We wish to determine the share of W replaced by In for which W (bcc) has a lattice parameter a of 3.8157 Å, allowing a tolerance of 0.0300 Å. Each trial is a calculation with PBE, carried out in VASP. The admissible settings for a run are 0, 25, 50, 75 and 100 %. No other values can be treated.

A first calculation at 0 % gives a value of 3.1856 Å. The first run was placed at one end of the range of settings, and its result came out too low. Only settings on one side are left to try, so the search moves to 25 %, which gives 3.2494 Å. The last step went in the right direction but not far enough, so we go further, to 50 %. This gives 3.3191 Å. The change was in the right sense but too small. The next run is therefore made further on, at 75 %, and gives 3.5145 Å. We have moved the right way but have not yet gone far enough. A run at 100 % gives 3.8158 Å. The result is within the tolerance, so the target of 3.8157 Å is met and no further runs are needed.